Among 11 crystals that contain zirconium, the workflow seeks one with an effective electron mass within 0.03 mₑ of 0.41 mₑ, calculating the effective electron mass with GLLB-SC in GPAW for one candidate at a time. All calculations use structures relaxed earlier with r2SCAN. The table lists the minimum direct gap for each candidate, taken from earlier calculations.

| candidate | minimum direct gap (eV) |
|---|---|
| Zr3Ge3N8 (C2) | 3.406 |
| ZrTi2GeO8 (Cm) | 5.099 |
| ZrHfPb2O6 (R3m) | 5.302 |
| Zr3HfO8 (P-4m2) | 7.311 |
| Zr3Si3N8 (P-6) | 4.052 |
| Zr2Hf2SeS7 (Cm) | 1.366 |
| ZrSO (P4/nmm) | 1.840 |
| ZrSiC2 (R3m) | 2.083 |
| Zr3Si3N8 (C2) | 3.361 |
| K2ZrO3 (Pnma) | 7.582 |
| ZrHfSn2S8 (C2/m) | 1.327 |

For crystals that contain zirconium, the effective electron mass is mostly larger where the minimum direct gap is larger, according to earlier results. The next candidate is chosen on this basis. The search starts with ZrHfSn2S8, whose effective electron mass comes out as 0.27 mₑ. Since the value is too low, the next candidate is ZrSiC2, whose minimum direct gap is larger (2.083 eV). Result: 0.60 mₑ. A straight line through the last two results puts the target at a minimum direct gap of about 1.648 eV. Of the remaining candidates, ZrSO comes nearest (1.840 eV) and gives 0.42 mₑ. The search stops here, since this crystal matches 0.41 mₑ.